## A target formation energy among crystals of four elements

Which of 10 crystals of four elements has a formation energy of −3.290 eV/atom, within 0.100 eV/atom? Candidates are calculated one at a time with PBEsol using GPAW. Earlier calculations give the mean nearest-neighbour distance for every candidate. They are listed here.

```
candidate   structure  mean nearest-neighbour distance (Å)
Sr2TiI2N2      I4/mmm                                 2.52
MnPb4Te3S2       C2/m                                 2.79
Sr2HfTiO6        P4mm                                 2.08
TiNbSiGe         Pmmm                                 2.58
NbSiGeC          P3m1                                 2.08
Lu2HfSiO7          Cm                                 1.85
CaMn4ZnSe8      F-43m                                 2.53
CoNiPtW          Pmmm                                 2.56
NiCuPtMo9        P4mm                                 2.71
ZnPbTeSe         P3m1                                 2.62
```

Candidates are chosen with one trend in mind. In earlier results for crystals of four elements, those with a larger mean nearest-neighbour distance mostly show a higher formation energy. Candidate one is MnPb4Te3S2. Its calculated formation energy is −0.298 eV/atom. The value exceeds the target. The search moves to a smaller mean nearest-neighbour distance. Sr2HfTiO6 has 2.08 Å and gives −3.295 eV/atom. This matches the target of −3.290 eV/atom within the tolerance. The search ends with this crystal.